### Reaching a chosen band gap in TiO2 (I4_1/amd) by adjusting the thickness of a film with (101) faces

At which thickness of a film with (101) faces does TiO2 (I4_1/amd) attain a band gap of 3.99 eV, within 0.04 eV? HSE06 calculations in the unnamed code address this. Within this study, simulations are restricted to 3.5, 7, 10.5 and 14 Å.

A first calculation at 3.5 Å returns 4.83 eV. Here the first setting, taken from one end of the range, gave too high a result. Consequently, the search moves to 10.5 Å, which gives 4.16 eV. Moving further in the same direction, we run at 14 Å and obtain 3.98 eV. Since this matches the target of 3.99 eV within the tolerance, no further runs are needed.

The complete sequence of calculations is summarized in the following table, in order of execution.

| thickness (Å) | band gap (eV) |
|---|---|
| 3.5 | 4.83 |
| 10.5 | 4.16 |
| 14 | 3.98 |